# Locating the biaxial strain in the (001) plane that yields a desired band gap for Li2SiO3 (Cmc2_1)

The aim is a band gap of 6.286 eV (tolerance 0.010 eV) for Li2SiO3 (Cmc2_1), to be reached by varying the biaxial strain in the (001) plane. Calculations use r2SCAN in VASP. Calculations are available only at -3.6, -2.4, -1.2 and 0 %.

Starting from 0 %, the calculation gives 6.108 eV.

The opening run at the edge of the range produced a value that is too low. With one side excluded, the search continues at −2.4 %, which yields 6.291 eV.

This value falls inside the tolerance, which concludes the search.

By interpolation, the setting for exactly 6.286 eV is about −2.33 %.